Finding the pressure that sets the mean nearest-neighbour distance of BaScIr6Si4 (P6/mmm)

This search looks for the pressure at which the mean nearest-neighbour distance of BaScIr6Si4 (P6/mmm) comes to 2.5470 Å, within 0.0020 Å. Each run uses PBEsol in VASP. Only the values 0, 3, 6 and 12 GPa can be sampled in the calculations.

At 6 GPa, the first run gives 2.5265 Å. The value is too low at this point. We moved to 3 GPa, since pressure usually brings the atoms closer together. The new value is 2.5368 Å.

From a straight line through the last two points, the target lies at about 0.0 GPa. The run at 0 GPa gives 2.5479 Å. This value is close enough to the target. The search is complete after three runs.